Selecting among crystals of space group P3m1 by formation energy

Calculations with PBE in VASP are run on one candidate at a time to find which of 11 crystals of space group P3m1 has a formation energy of −1.9262 eV/atom, within 0.1000 eV/atom.

Values of the mean nearest-neighbour distance for all candidates, taken from earlier calculations, appear in the following table.

```
candidate   mean nearest-neighbour distance (Å)
GaBBi4Sb2                                  2.73
LuAlO3                                     1.93
MgAl2GeC                                   2.29
Fe3Co7                                     2.47
CoPd                                       2.57
Al3NiCu                                    2.45
BeSiN2                                     1.73
TaCrCo                                     2.59
In3CoCu                                    2.66
Hg8Te3Se4S                                 2.73
LaSc2AlO6                                  2.15
```

For crystals of space group P3m1, earlier results show that the mean nearest-neighbour distance and the formation energy mostly rise together, with a larger mean nearest-neighbour distance usually meaning a higher formation energy. This pattern guided which candidates were tried.

For GaBBi4Sb2, the first crystal tried, the result is 0.3839 eV/atom.

Being above the target, this calls for a smaller mean nearest-neighbour distance. The next candidate is therefore LaSc2AlO6, whose mean nearest-neighbour distance of 2.15 Å leads to −3.0228 eV/atom.

A straight line through the last two results puts the target at a mean nearest-neighbour distance of about 2.34 Å. Of the candidates left, MgAl2GeC comes closest, with 2.29 Å, and gives 0.1457 eV/atom.

For this search, the expected mean nearest-neighbour distance lay between 2.15 Å and 2.29 Å, as indicated by the results so far and by the rule used to choose candidates. Since no untried candidate has a mean nearest-neighbour distance in that window, the search was ended there. The closest value came from LaSc2AlO6, at −3.0228 eV/atom.